## Looking through crystals of space group Cmmm for a given density

I used SevenNet-0 in SevenNet to find which of 14 crystals of space group Cmmm reaches a density of 7.1 g/cm³. The tolerance was 0.2 g/cm³, and each run covered one candidate. Each candidate's mean atomic mass is already available. I list them below.

```
candidate	mean atomic mass (u)
ZrHfS4	66.33
HfTiSi2O8	34.21
VInO4	38.29
TiGe2SnO8	36.65
Li3TaNb2O9	35.44
TaWSi4	79.52
Ta2PdO6	62.70
Zr4CN3	52.37
Ni2PtRu3	102.61
Mg3ZnSe4	56.77
LuNbO4	55.31
MgSn3	95.11
HfGeO4	52.52
MnCu3	61.39
```

Earlier results tell us something about crystals of space group Cmmm. When the mean atomic mass is higher, the density is mostly higher too. I relied on that.

1. VInO4 came first. Its density is 5.4 g/cm³.
2. This falls short. LuNbO4 has a higher mean atomic mass, 55.31 u, so I tried it next. It gives 7.0 g/cm³.

This is the one. The search among the crystals stops here.